For NiPtSi2 (P4mm), the Fermi velocity should come to 5.457 ×10⁵ m/s, within 0.007 ×10⁵ m/s, and the task is to find the strain along [100] under uniaxial stress that does this. Calculations are made with LDA in Quantum ESPRESSO 7.5. Structural relaxation was done beforehand with r2SCAN. Runs are possible only at the following settings: 0, +1, +2 and +3 %.

The first run, at 0 %, gives 5.589 ×10⁵ m/s.
The starting point was the extreme setting, and the value it produced was too high. Because no setting lies further out, the remaining candidates are all on one side. Running +1 % gives 5.560 ×10⁵ m/s.
Still short of the target in the same direction. The run at +3 % gives 5.454 ×10⁵ m/s.
That is close enough to the target of 5.457 ×10⁵ m/s, and the search stops after three runs.